Density of MgO (rock salt) as a function of biaxial strain in the (001) plane

The search described here concerns the biaxial strain in the (001) plane at which the density of MgO (rock salt) attains 3.534 g/cm³, allowing a deviation of 0.009 g/cm³. It relies on calculations with PBEsol, run in SIESTA. Calculations can be performed only at the following settings: -1.6, -0.8, 0, +0.8 and +1.6 %.

The starting point is 0 %, which gives 3.517 g/cm³.

The result so far is too low. The relation that stretching a crystal usually lowers its density determines the side on which the search continues, and the calculation at -0.8 % yields 3.560 g/cm³. No available setting reproduces the target of 3.534 g/cm³ within the tolerance. It lies between the results for the neighbouring settings -0.8 % and 0 %, of which 0 % comes closer, giving 3.517 g/cm³. A straight line through the two results reaches the target at approximately -0.32 %.